This search goes through 16 crystals that contain potassium to find one with an elastic constant C44 of 75.2 GPa, within 3.0 GPa. The elastic constant C44 is calculated for one candidate at a time, using PET-OMat-S in UPET. Earlier calculations give the mean nearest-neighbour distance for each candidate:

\begin{tabular}{lr}
\hline
candidate & mean nearest-neighbour distance (Å) \\
\hline
KBi2 (cubic Laves) & 3.5879 \\
K2WSnO6 (P4/mmm) & 2.1353 \\
RbKLiInCl6 (F-43m) & 2.7658 \\
K2CoAgF6 (Fm-3m) & 2.1558 \\
K3NbSe4 (R3c) & 2.7803 \\
KMg7 (P-6m2) & 3.2634 \\
KBaTa2O6 (Fm-3m) & 2.2094 \\
RbKCd2F6 (Fm-3m) & 2.4286 \\
K6AsP (P-6m2) & 3.3603 \\
K3VBi2O9 (P4/mmm) & 2.1957 \\
RbKSr6 (P-6m2) & 4.2872 \\
K3BaSe2Br (P4/mmm) & 3.2887 \\
KNaGe7 (P3m1) & 2.8231 \\
KEuPt2As2 (P-3m1) & 2.7654 \\
KNiF3 (cubic perovskite) & 2.2025 \\
K2TiMoO6 (P4/mmm) & 2.0950 \\
\hline
\end{tabular}

Among crystals that contain potassium, a larger mean nearest-neighbour distance has mostly gone together with a lower elastic constant C44 in earlier results, which helps guide the choice here.

Starting with KBi2, we get 14.1 GPa. That is too low, so we pick a crystal with a smaller mean nearest-neighbour distance next: RbKCd2F6, whose mean nearest-neighbour distance is 2.4286 Å. It gives 15.5 GPa. Since that falls short, we go for a smaller mean nearest-neighbour distance. K2TiMoO6, with a mean nearest-neighbour distance of 2.0950 Å, gives 96.0 GPa. From the last two results, a straight line suggests a mean nearest-neighbour distance of about 2.1812 Å. Among the remaining crystals, K3VBi2O9 with 2.1957 Å is closest. It gives 55.1 GPa. The result is below the target, so we move to a smaller mean nearest-neighbour distance and try K2WSnO6, at 2.1353 Å. It gives 76.9 GPa. The result falls inside the tolerance, so this crystal is the one we were after.